The question is at which strain along [110] under uniaxial stress the uniaxial stress of CaTiO3 (I4/mcm) reaches −1.9 GPa, within 0.4 GPa. This can be answered with calculations using MACE-MPA-0 in MACE. Only the following settings can be run: -1.5, -0.75, +0.75 and +1.5 %.

The first run, at +0.75 %, gives 1.9 GPa. The value so far is too high. Since more stretching needs more tensile stress, the next setting to try is −0.75 %, which gives −2.0 GPa.

That falls within the tolerance around the target, which ends the search. Between the runs, an interpolation gives about −0.712 % as the setting for exactly −1.9 GPa.